Which of 12 crystals of space group Pmmn has a formation energy of −1.62 eV/atom, within 0.09 eV/atom? Candidates were calculated one at a time using PBE in SIESTA 5.4.2. Known values of the mean atomic mass for the candidates are tabulated below.

```
candidate  mean atomic mass (u)
HfTiN2                     63.6
NiSi                       43.4
ZrTiSi2                    48.8
Sc4AlGaN6                  30.0
ZrHfS4                     66.3
Li2BrF                     28.2
AgAu3                     174.7
Cu3Ge                      65.8
NiPd2Sn                    97.6
ZrHfO4                     55.6
FeNi3                      58.0
ZrHfSe4                    97.6
```

Earlier results for crystals of space group Pmmn showed that those with a higher mean atomic mass mostly had a higher formation energy. This trend was used to choose the next candidate.

The initial candidate, ZrHfSe4, yielded a formation energy of −1.09 eV/atom.

Too high. The next candidate, ZrHfS4, had a lower mean atomic mass (66.3 u) and gave −1.43 eV/atom.

A straight-line estimate through the two latest results pointed to a mean atomic mass near 48.8 u. Among the candidates left, ZrTiSi2 (48.8 u) was closest. Its result was −0.57 eV/atom.

ZrTiSi2 did not follow the rule of thumb: its result moved away from the target. The mean atomic mass alone was therefore not decisive, and further candidates were calculated. Since the value exceeded the target, Sc4AlGaN6 was chosen for its lower mean atomic mass of 30.0 u. The result was −1.62 eV/atom.

The result met the target of −1.62 eV/atom within the tolerance, so this was the crystal being sought.